# Crystals of space group Cmmm that contain oxygen selected by minimum direct gap

This section identifies which of 9 crystals of space group Cmmm that contain oxygen has a minimum direct gap of 0.46 eV, within 0.09 eV. The minimum direct gap is calculated for one candidate at a time with PW91 in SIESTA 5.4.2.

Values of volume per atom for the candidates, obtained in earlier calculations, are collected in the table below.

| candidate | volume per atom (Å³) |
|---|---|
| VInO4 | 11.74 |
| ZrGeO4 | 11.61 |
| HfSnO4 | 12.89 |
| ZrHfO4 | 12.91 |
| VGaO4 | 10.28 |
| VAlO4 | 9.56 |
| TaBiO4 | 14.62 |
| Ta2O5 | 14.04 |
| Y3NbO7 | 13.68 |

Earlier results for crystals of space group Cmmm that contain oxygen show that those with a larger volume per atom mostly have a larger minimum direct gap. This trend guides the choice of candidates.

The search begins with ZrGeO4, whose minimum direct gap comes out as 1.03 eV. A result above the target calls for a crystal with a smaller volume per atom. The next candidate, VGaO4 (10.28 Å³), gives 0.41 eV. This crystal thus meets the target of 0.46 eV within the tolerance and ends the search after two runs.